Which of 10 crystals of space group I4mm has a maximum zone-centre phonon frequency without LO shift of 393.95 cm⁻¹, within 30.00 cm⁻¹? We calculate the maximum zone-centre phonon frequency without LO shift one candidate at a time with PBE in GPAW. The table below lists the mean nearest-neighbour distance of each candidate from earlier calculations.

```
candidate  mean nearest-neighbour distance (Å)
LaAl3Ni                                  2.566
Al3NiRu                                  2.536
LaIrPb3                                  2.845
LuCo2SiGe                                2.420
WSiGe                                    2.649
MoSiGe                                   2.639
ZrTiGe2O6                                1.956
SrAuSi3                                  2.693
YInAg                                    3.034
TaSbO5                                   1.908
```

We choose candidates using a trend from earlier results for crystals of space group I4mm: where the mean nearest-neighbour distance is larger, the maximum zone-centre phonon frequency without LO shift is mostly lower. First comes YInAg, with a result of 136.78 cm⁻¹. The value falls short, and WSiGe (mean nearest-neighbour distance 2.649 Å, which is smaller) comes next, giving 359.87 cm⁻¹. Fitting a straight line to the last two results gives about 2.590 Å for the mean nearest-neighbour distance. The closest candidate left is LaAl3Ni (2.566 Å), which yields 307.72 cm⁻¹. For LaAl3Ni, the value goes the wrong way, which shows that the mean nearest-neighbour distance is not all that counts. Since the value is too low, we try LuCo2SiGe, which has a smaller mean nearest-neighbour distance (2.420 Å). It gives 401.89 cm⁻¹. This crystal matches the target of 393.95 cm⁻¹, and the search ends.